# Picking out one of the crystals with the fluorite structure by its minimum optical phonon frequency

This search asks which of 15 crystals with the fluorite structure reaches a minimum optical phonon frequency of 57 cm⁻¹, within 10 cm⁻¹. We use PBEsol in Quantum ESPRESSO and calculate one candidate at a time.

The mean atomic mass is already known for every candidate and is listed in the table below.

```
candidate,mean atomic mass (u)
TiF2,28.62
PbCl2,92.70
ZrS2,51.78
BaF2,58.44
GePb2,162.34
NiAs2,69.51
CaCl2,36.99
SrF2,41.87
HgF2,79.53
ZrSe2,83.06
CdF2,50.14
CaBr2,66.63
PdGe2,83.89
ScH2,15.66
CdBr2,90.74
```

Among crystals with the fluorite structure, earlier results show that the minimum optical phonon frequency is mostly lower when the mean atomic mass is higher. This guided which candidate we tried. Our first choice is HgF2, with a calculated minimum optical phonon frequency of 187 cm⁻¹. The result is above the target. Following the rule of thumb, we turn to a higher mean atomic mass and try CdBr2 (90.74 u), which gives 58 cm⁻¹. This is the crystal we were looking for, so the search ends here after two runs.